The goal is the strain along [11-20] under uniaxial stress at which Rh (hcp) has a density of 12.005 g/cm³, to within 0.006 g/cm³. Runs use PBE in VASP. The calculations can be run at 0, +0.8, +1.6 and +2.4 % and at no other settings.

A first run at 0 % yields 12.128 g/cm³. The value so far is too high. Since stretching a crystal usually lowers its density, the next setting is +1.6 %, which gives 12.043 g/cm³. A straight line through the last two runs reaches the target at about +2.32 %. The nearest available setting is +2.4 %, which gives 12.003 g/cm³. This meets the target of 12.005 g/cm³ within tolerance, and the search ends after three runs in total.